This search looks for the biaxial strain in the (0001) plane at which the volume per atom of Zr2NbO6 (P-3m1) equals 10.848 Å³, with a tolerance of 0.010 Å³. The calculations are done with WC in SIESTA 5.4.2. Calculations are available only at 0, +1.2, +2.4 and +3.6 %.

Run one is made at +1.2 % and gives 10.760 Å³. So far the result is too low. It is known that stretching a crystal usually gives it more volume. The search therefore moves to +3.6 %, which gives 10.943 Å³. By a linear estimate from the two most recent runs, the target lies at about +2.4 %. At +2.4 %, the nearest available setting, the result is 10.847 Å³. The target was 10.848 Å³. This result is within the tolerance, so no further run is needed.